**Finding the strain along [110] under uniaxial stress that gives Ca3SbN (Pm-3m) a chosen uniaxial stress**

In this search, the setting that changes is the strain along [110] under uniaxial stress, and the goal is a uniaxial stress of -1.26 GPa for Ca3SbN (Pm-3m), within 0.20 GPa. All runs use PBEsol in Quantum ESPRESSO 7.5. It helps to keep in mind that the calculations cover just -2, -1, +1 and +2 %, and nothing beyond these settings.

Starting at +1 %, the calculation returns 1.21 GPa.

The value so far is too high. Since more stretching needs more tensile stress, the next setting to try is -1 %, on the side this points to. It gives -1.27 GPa.

This is close enough to the target of -1.26 GPa, so the search stops after two runs.